# Selection of a crystal with a specified density from crystals that contain platinum

Among 14 crystals that contain platinum, one with a density of 19.9 g/cm³, within 0.4 g/cm³, was sought. The density was calculated for one candidate at a time with VASP 6.6.1 at the LDA level. The table below gives the previously known mean atomic mass of each candidate.

| candidate | structure | mean atomic mass (u) |
|---|---|---|
| Ga2Pt | antifluorite | 111.5 |
| AlPt | P2_13 | 111.0 |
| TiPt3 | Cu3Au type | 158.3 |
| YPt | rock salt | 142.0 |
| ZrPt3 | Cu3Au type | 169.1 |
| SrPtSb | P-6m2 | 134.8 |
| Pt3Tc | Cu3Au type | 170.6 |
| Pt3Pb | Cu3Au type | 198.1 |
| PtSn4 | Ccce | 134.0 |
| BaPtGe | P2_13 | 135.0 |
| AlPt | CsCl type | 111.0 |
| PdPt | R-3m | 150.8 |
| PtAs2 | Pa-3 | 115.0 |
| FePt | P4/mmm | 125.5 |

Since, for crystals that contain platinum, a higher mean atomic mass has mostly been accompanied by a higher density in earlier results, candidates are chosen with this in view.

ZrPt3 was calculated first, yielding a density of 17.9 g/cm³. A result below the target was obtained, so Pt3Tc was selected, having a higher mean atomic mass of 170.6 u. The calculation gave 19.5 g/cm³. This crystal is therefore the one that was sought, and the search is ended.